**Screening of crystals that contain strontium for band gap**

Which of 11 crystals that contain strontium has a band gap of 2.681 eV, within 0.200 eV? The band gap is calculated for one candidate at a time with MS2 in GPAW 26.7.0. All structures are those obtained by prior relaxation with PBEsol.

The table lists the known mean atomic mass of every candidate.

| candidate | mean atomic mass (u) |
|---|---|
| Sr2PdTeO6 (I4/m) | 50.5 |
| Sr2AlSbO6 (Fm-3m) | 42.0 |
| SrLa (Cmmm) | 113.3 |
| SrZrO3 (I4/mcm) | 45.4 |
| BaSrTi2O6 (Pmm2) | 41.7 |
| SrTiSi2 (Pmc2_1) | 47.9 |
| SrCaTaGaO6 (I-4) | 47.4 |
| SrHf7 (Pmm2) | 167.1 |
| Sr6Ca3La5 (Pm) | 95.8 |
| SrAs2O6 (P-31m) | 37.1 |
| BaSrBi6 (P4/mmm) | 184.9 |

In earlier results for crystals that contain strontium, those with a higher mean atomic mass mostly showed a smaller band gap. Candidates are chosen with this in mind.

Starting with BaSrBi6, the result is 0.000 eV.

Since the value is too low, SrLa follows, with its lower mean atomic mass of 113.3 u. The result is 0.000 eV.

Too low, so the search turns to a lower mean atomic mass, choosing SrAs2O6 (37.1 u), which gives 3.970 eV.

From the last two results, a linear estimate gives a mean atomic mass of about 61.8 u. The closest candidate left is Sr2PdTeO6 (50.5 u), which gives 1.202 eV.

A straight line through the last two results puts the target at a mean atomic mass of about 43.3 u. Of those left, Sr2AlSbO6 comes nearest (42.0 u) and gives 2.721 eV.

It is thus the crystal sought, found after five runs.